Which of 12 films that contain copper has a work function of 4.767 eV, within 0.060 eV? The candidates were calculated one at a time with r2SCAN in VASP to answer this.

The table below lists the mean nearest-neighbour distance of each candidate, as known from earlier calculations.

| candidate | crystal structure | film | mean nearest-neighbour distance (Å) |
|---|---|---|---|
| CuAg2Sn(100) | Pmmn | 4.6 Å | 2.780 |
| Mg2Cu3Si(10-10) | P6_3/mmc | 12.9 Å | 2.534 |
| ZrCuSiAs(100) | P4/nmm | 5.5 Å | 2.520 |
| Cu3Pt(311) | Cu3Au type | 4.4 Å | 2.476 |
| Ti2CuRu(110) | P4/mmm | 6.5 Å | 2.570 |
| Al3CuAg(11-20) | P3m1 | 4.2 Å | 2.547 |
| CuO(101) | P4_2/mmc | 10.1 Å | 1.878 |
| NiCu5(100) | C2/m | 11.3 Å | 2.463 |
| CuPt(100) | C2/m | 10.6 Å | 2.563 |
| CuS2(001) | Pa-3 | 5.7 Å | 2.152 |
| NiCuSb2(10-10) | P-3m1 | 7.0 Å | 2.507 |
| Al6CuRu2(100) | C2/m | 8.4 Å | 2.552 |

The choice of candidates was guided by a trend seen earlier for films that contain copper: where the mean nearest-neighbour distance is larger, the work function is mostly smaller. Starting with CuS2(001), the calculation yields 5.436 eV. Since the result lies above the target, the next candidate has a larger mean nearest-neighbour distance. It is Cu3Pt(311), at 2.476 Å, and it gives 4.965 eV. A linear estimate based on the last two results suggests a mean nearest-neighbour distance of about 2.612 Å. The nearest remaining candidate is Ti2CuRu(110), at 2.570 Å, with a result of 4.385 eV. A linear estimate from the two latest results places the target near a mean nearest-neighbour distance of 2.508 Å, so NiCuSb2(10-10), whose mean nearest-neighbour distance of 2.507 Å is the closest among those remaining, is next. It gives 4.817 eV. This is the crystal the search was looking for, so no further candidates were examined.